Finding a specified formation energy among crystals that contain palladium

The question is which of 9 crystals that contain palladium has a formation energy of -1.417 eV/atom, within 0.070 eV/atom. We calculate the formation energy for one candidate at a time, with PBE+U in VASP 6.6.1.

Each candidate is listed below with its mean atomic mass, which is known in advance.

| candidate | structure | mean atomic mass (u) |
|---|---|---|
| Gd3Pd2SiAs2 | Cmcm | 108 |
| Sr3VPdO6 | R-3c | 47 |
| EuMgIn3Pd | P2_1/m | 105 |
| RbNiPdF5 | Imma | 43 |
| Rb3FePdO4 | Cmcm | 54 |
| K2Co3PdO6 | C2/m | 38 |
| GdGa2Pd9 | I4_1/amd | 105 |
| Eu4Cu4Pd8C | P4/mmm | 101 |
| Gd6Hg4PdRh12 | Im-3m | 134 |

Previous results for crystals that contain palladium suggest a rule we can use here: a higher mean atomic mass mostly comes with a higher formation energy. We pick candidates accordingly.

1. We begin with Eu4Cu4Pd8C. Result: -0.175 eV/atom.
2. That is too high, so a crystal with a lower mean atomic mass is next: Sr3VPdO6, with a mean atomic mass of 47 u. It gives -2.434 eV/atom.
3. We are below the target and go to a higher mean atomic mass: the calculation for Rb3FePdO4, with a mean atomic mass of 54 u, yields -1.393 eV/atom.

The search is complete: this is the crystal we were after, found after three runs.